Adjusting the strain along [100] under uniaxial stress to set the volume per atom of MgCu2SiSe4 (Pmn2_1)

For MgCu2SiSe4 (Pmn2_1), the aim was to find the strain along [100] under uniaxial stress at which the volume per atom came to 21.63 Å³, to within 0.02 Å³. This was done by calculations with r2SCAN, using VASP. Calculations could be performed at -4.5, -3, -1.5 and 0 %, and at these settings alone.

Starting at 0 %, the calculation gave 21.95 Å³. Because stretching a crystal usually gives it more volume, and the value up to this point was too high, -3 % was taken as the next setting. It yielded 21.70 Å³. By a linear estimate through the last two points, the target lay at about -3.8 %. At -4.5 %, the nearest setting that could be used, the result was 21.58 Å³. The results for -4.5 % and -3 %, two neighbouring settings, bracketed the target of 21.63 Å³ without either lying within the tolerance, so no setting was found. The closest result, 21.58 Å³, came from -4.5 %. A linear estimate put the crossing at about -3.9 %.